Among 9 crystals of space group P4/mmm, the task is to identify a crystal whose volume per atom equals 21.7 Å³ within 0.6 Å³. Each candidate in turn is calculated with PBE in VASP.

Each candidate's mean atomic mass is known from the outset and is listed below.

| candidate | mean atomic mass (u) |
|---|---|
| TiCo | 53.4 |
| LaLuAs2 | 115.9 |
| K3RuW | 80.4 |
| V2SiN2 | 31.6 |
| NaPdC | 47.1 |
| Zr2H3 | 37.1 |
| WGe5 | 91.2 |
| GaAl3N4 | 25.8 |
| LiTlF4 | 47.9 |

Among crystals of space group P4/mmm, earlier results show that those with a higher mean atomic mass mostly also have a larger volume per atom. This trend guided the choice of candidates. The first calculation is made for GaAl3N4 and gives 8.8 Å³. With the result too low, TiCo is chosen next for its higher mean atomic mass of 53.4 u. It gives 13.1 Å³. A straight line through the last two results puts the target at a mean atomic mass of about 108.6 u. Of the remaining candidates, LaLuAs2 comes nearest, with 115.9 u, and it gives 26.6 Å³. The last two results define a straight line that reaches the target at a mean atomic mass of about 93.2 u. Of the candidates not yet calculated, WGe5 (91.2 u) is closest, and its result is 21.8 Å³. This crystal therefore meets the target of 21.7 Å³, and no further candidates need to be examined.